Candidates are taken from 11 films with (010) faces and calculated one by one with CP2K 2026.2 at the rev-vdW-DF2 level, until one has an electron affinity within 0.06 eV of 4.32 eV. All structures had been relaxed beforehand using PBEsol.

The band gap of each candidate is known from earlier calculations:

```
candidate           crystal structure    film  band gap (eV)
Y2Si2O7(010)                   P2_1/c   5.4 Å          3.627
Al2Ga3Sb4As(010)                   Cm   8.6 Å          0.680
GeSnSb2Te3Se2(010)                 Cm  11.8 Å          0.587
ScInN2(010)                        Cm   8.9 Å          1.221
Ge5C3(010)                         Cm   6.7 Å          0.236
PdSeS(010)                     Pca2_1   5.9 Å          0.846
Ge4SnTe5(010)                      Cm   6.3 Å          0.387
Ga2SeS2(010)                       Cc   6.6 Å          1.849
AlGaIn3P5(010)                   Imm2   8.1 Å          1.156
GeSnTe2(010)                       Cm   8.6 Å          0.518
ScAlN2(010)                        Cm  15.4 Å          1.879
```

In earlier results for films with (010) faces, band gap and electron affinity mostly move in opposite directions: a larger band gap means a smaller electron affinity. This informs which candidate is tried.

The first candidate is Y2Si2O7(010). Its electron affinity is 2.87 eV.

The value is too low. Ga2SeS2(010), whose band gap is smaller at 1.849 eV, is calculated next and gives 4.09 eV.

Linear estimate from the last two results: band gap ≈ 1.514 eV. Nearest remaining candidate: ScInN2(010) (1.221 eV), result 3.50 eV.

ScInN2(010) does not follow the rule of thumb: its result lies further from the target. Band gap alone does not determine the outcome. Since the value is below the target, Ge5C3(010) is chosen for its smaller band gap (0.236 eV). Result: 4.42 eV.

A straight line through the last two results puts the target at a band gap of about 0.343 eV. Of the candidates left, Ge4SnTe5(010) comes nearest, at 0.387 eV, and it gives 4.29 eV.

This is the crystal being searched for, and the search ends.